Finding the thickness of a film with (001) faces that gives MgO (rock salt) a chosen band gap

The task is to find the thickness of a film with (001) faces at which the band gap of MgO (rock salt) reaches 4.226 eV, within 0.020 eV. We answer this with SCAN calculations in VASP. Calculations are available only at the following settings: 4.3, 6.4, 8.5 and 10.6 Å.

Our first setting is 6.4 Å. The result is 4.127 eV.

That falls short of the target. To learn which way to move, we run a second calculation at 4.3 Å and obtain 3.973 eV.

The direction was wrong, so we go to the other side, to 10.6 Å, and obtain 4.276 eV.

The target lies between the results at 6.4 Å and 10.6 Å, so the next run is at 8.5 Å, between the two. It gives 4.218 eV.

The result is within the tolerance, which ends the search.

The following table gives each run from the steps above, in the order in which they were made.

| thickness (Å) | band gap (eV) |
|---|---|
| 6.4 | 4.127 |
| 4.3 | 3.973 |
| 10.6 | 4.276 |
| 8.5 | 4.218 |